## Which shear strain between [1-100] and [11-20] gives WSeS (P-3m1) the wanted mean nearest-neighbour distance

To find the shear strain between [1-100] and [11-20] that gives WSeS (P-3m1) a mean nearest-neighbour distance of 2.442 Å within 0.001 Å, I ran PBE+D3(BJ) calculations in VASP. The available settings for runs are 0, +1.5, +3 and +4.5 %, and no others.

Starting at 0 % gives 2.452 Å. With the first run at the limit of the range giving a value that was too high, every remaining setting lies on one side of it. Next in line was +1.5 %, which gave 2.447 Å.

A linear estimate through the last two runs gives about +3.0 %. +3 % is the nearest setting there, with 2.442 Å. That is within the tolerance of the target, so the search ends here.